### A crystal with a target volume per atom from a set of crystals of space group Cm

The aim is to find which of 10 crystals of space group Cm has a volume per atom of 12.69 Å³, within 0.50 Å³. The volume per atom is calculated with MACE-MPA-0 in MACE 0.3.16, one candidate at a time.

Known values of the mean atomic mass for the candidates:

| candidate | mean atomic mass (u) |
|---|---|
| Zn5CoO6 | 40.2 |
| Si3Sn2C5 | 38.2 |
| Bi2Sb2Te4SeS | 128.3 |
| Ta3Nb2P5 | 88.4 |
| GaIn5As2N4 | 70.8 |
| AlIn5P6 | 65.6 |
| Hf2TiSnO8 | 54.3 |
| Zr2SiGe3 | 71.4 |
| Ti2Al3Cu | 40.0 |
| Ta3NbO8 | 63.6 |

The choice is guided by earlier results for crystals of space group Cm: where the mean atomic mass is higher, the volume per atom is mostly larger as well. First, Zr2SiGe3 is calculated: 17.81 Å³. This is too high, so a crystal with a lower mean atomic mass is next: Hf2TiSnO8, at 54.3 u. It gives 13.58 Å³. A linear estimate from the last two results gives a mean atomic mass of about 50.7 u. The closest remaining candidate, Zn5CoO6 at 40.2 u, yields 12.38 Å³. This lies within tolerance, so this crystal is the one sought.